The question now is which of 14 crystals that contain tin has a mean nearest-neighbour distance of 2.705 Å, to within 0.040 Å. I calculate the mean nearest-neighbour distance with PBE in the unnamed plane-wave code, one candidate at a time. The table below lists the mean atomic mass of each candidate, which is already known.

\begin{tabular}{lr}
\hline
candidate & mean atomic mass (u) \\
\hline
Cu5AgSn2 (Pmm2) & 82.9 \\
Si5Ge2SnC4 (P3m1) & 37.7 \\
FeAgSnSb (Pmn2\_1) & 101.0 \\
SrCaSn2O6 (I-42m) & 46.1 \\
HfSnO4 (I4\_1/amd) & 60.2 \\
SrHfSnPbO6 (Pmmm) & 68.8 \\
MgSi2SnO7 (C2) & 28.3 \\
SiSn7 (P3m1) & 107.4 \\
HfSnO4 (P-3m1) & 60.2 \\
MgSn2O3 (P3m1) & 51.6 \\
Ag6SnBi (Pmm2) & 121.9 \\
Cd2SnO4 (Pbam) & 58.2 \\
Sr4ZrSn3O12 (P4/m) & 49.5 \\
CrSn2 (P6\_422) & 96.5 \\
\hline
\end{tabular}

Within crystals that contain tin, earlier results point to a trend: the mean atomic mass and the mean nearest-neighbour distance mostly increase together. I choose the next candidate with this in mind.

Starting with MgSn2O3, I get 2.133 Å.

The value falls short, so I look for a higher mean atomic mass and pick CrSn2, at 96.5 u. Its result is 3.020 Å.

A linear estimate from the last two runs gives a mean atomic mass of about 80.6 u. The closest candidate still available is Cu5AgSn2, at 82.9 u, and it comes out at 2.675 Å.

The result lies within the tolerance of the target, which makes this the crystal I wanted.